**A search over the strain along [001] under uniaxial stress for the density of Sr2ZrO4 (I4/mmm)**

The density of Sr2ZrO4 (I4/mmm) depends on the strain along [001] under uniaxial stress, and the task is to find the setting at which it equals 5.005 g/cm³ within 0.004 g/cm³. All calculations use rigid-ion Morse in LAMMPS. Only the settings -2.4, -1.6, -0.8 and 0 % are available for the runs.

The initial run is made at 0 % and gives 4.949 g/cm³. Stretching a crystal usually lowers its density, as is known from physics. With the current value too low, this fixes the side on which the next setting lies, and -0.8 % was therefore run. Its result was 4.977 g/cm³. Drawing a straight line through the last two runs places the target near -1.60 %. The closest setting that can be used is -1.6 %, and there the result is 5.004 g/cm³. This result lies close enough to the target, so no further runs are needed.